Finding the biaxial strain in the (11-20) plane that gives WO3 (P6/mmm) a chosen strain normal to the plane

Suppose we want the strain normal to the plane of WO3 (P6/mmm) to be -0.7 %, within 0.1 %. At which biaxial strain in the (11-20) plane does this happen? We find out through calculations with r2SCAN, run in the unnamed plane-wave code. Only -2.4, -1.2, +1.2 and +2.4 % are available as settings for the runs, and any answer must be chosen from among them.

To get started, we calculate at +1.2 % and obtain -0.4 %.

Because the current value is too high, we need to push it the other way. Here a basic physical fact helps: a crystal that is stretched in a plane usually gets thinner across it. Following it, we choose +2.4 % and obtain -0.7 %. The result lies within the tolerance, which means the search is finished. Reaching -0.7 % took two runs.